To find the thickness of a film with (001) faces at which the minimum direct gap of ScN (rock salt) is 0.338 eV, within 0.030 eV, I ran a series of calculations with r2SCAN in VASP. Before these calculations, the structures were relaxed with PBEsol. The settings open to us are 4.5, 6.7, 8.9 and 11.2 Å, and no other values can be run.

The first run, at 4.5 Å, gave 0.852 eV. Since the starting run sat at the extreme end of the range and its result was already too high, the search could only move the other way. I tried 6.7 Å next and got 0.501 eV. That step went the right way but not far enough, so I went further on to 8.9 Å, which gave 0.394 eV. Going on in the same direction, to 11.2 Å, seemed the natural next step, since the last one had not gone far enough. The result there was 0.326 eV. Since this lies within the tolerance, the search was complete after four runs.